The volume per atom of Li2CuCl3 (P-3m1) as a function of pressure

The question is which pressure gives Li2CuCl3 (P-3m1) a volume per atom of 15.5 Å³, within 0.1 Å³. Runs at several settings with WC in SIESTA answer it. For reference, the available settings are 0, 3, 6 and 9 GPa, and no others.

We begin at 0 GPa, which gives 16.4 Å³. So far the result is too high, and pressure lowers the volume per atom. The search therefore continues with 6 GPa, and the value becomes 14.7 Å³. A linear estimate from the last two runs puts the target near 3.2 GPa. The closest setting that can be used is 3 GPa, and it gives 15.5 Å³. This lies within the tolerance, so the search ends after three runs.